Finding the right strain along [110] under uniaxial stress for a chosen product of resistivity and mean free path in LaIn3 (Cu3Au type)

At which strain along [110] under uniaxial stress does the product of resistivity and mean free path of LaIn3 (Cu3Au type) reach 12.69 ×10⁻¹⁶ Ω m², within 0.07 ×10⁻¹⁶ Ω m²? Calculations with PBEsol in the unnamed plane-wave code can answer this. Runs were possible at a fixed set of settings only. These were 0, +1.5, +3 and +4.5 %.

The search begins at +4.5 %, with a result of 13.14 ×10⁻¹⁶ Ω m².

With +3 %, the value is 12.66 ×10⁻¹⁶ Ω m². This setting comes next because the first run, at one end of the range, gave a value that was too high. Only one side was left to try.

This is close enough to the target of 12.69 ×10⁻¹⁶ Ω m². The search stops after two runs.